Here we ask which of 12 crystals of space group Cmc2_1 comes within 20.00 cm⁻¹ of a maximum zone-centre phonon frequency without LO shift of 151.32 cm⁻¹. Calculations with PET-OMat-S in UPET 0.3.1 are run for one candidate after another.

Here are the values of bulk modulus for the candidates, known from earlier calculations.

| candidate | bulk modulus (GPa) |
|---|---|
| Ba2PbP2 | 30.78 |
| CrMo2N3 | 290.69 |
| TaNbN2 | 332.31 |
| Pd4Si3Ge | 135.19 |
| ZrTi3Si4 | 142.15 |
| MgCdHgO3 | 92.39 |
| Ag2GeTe3 | 39.00 |
| Li2FeO3 | 64.71 |
| CsKTe3 | 11.68 |
| Al3As2P | 71.40 |
| Sr2ZnAsP | 43.71 |
| Zr2TaCo2Si3 | 171.94 |

For crystals of space group Cmc2_1, earlier results point to a simple trend: the bulk modulus and the maximum zone-centre phonon frequency without LO shift tend to rise together, so a higher bulk modulus mostly means a higher maximum zone-centre phonon frequency without LO shift. That trend guides our choice.

1. The search opens with ZrTi3Si4, whose calculated maximum zone-centre phonon frequency without LO shift is 455.20 cm⁻¹.
2. The value lies above the target, so we turn to CsKTe3, whose bulk modulus of 11.68 GPa is lower. It comes out at 156.35 cm⁻¹.

This is the crystal that meets the target, found after two runs.